## Dependence of the lattice parameter a of ZrHfS4 (single layer) on share of S replaced by Se

At which share of S replaced by Se does the lattice parameter a of ZrHfS4 (single layer) come to 3.62 Å, within 0.01 Å? The question is addressed by calculations with PBEsol, carried out in GPAW. Because the runs were restricted to 0, 25, 50, 75 and 100 %, intermediate settings are not considered here.

For the first run, at 50 %, the value obtained is 3.67 Å. Too high a value after one run leaves the direction open, so 75 % is tried next and gives 3.70 Å. The last two runs, joined by a straight line, point to roughly 8 %. Since 0 % is the nearest setting available, it is calculated next and gives 3.62 Å. In total three runs were needed, as this result falls within the tolerance.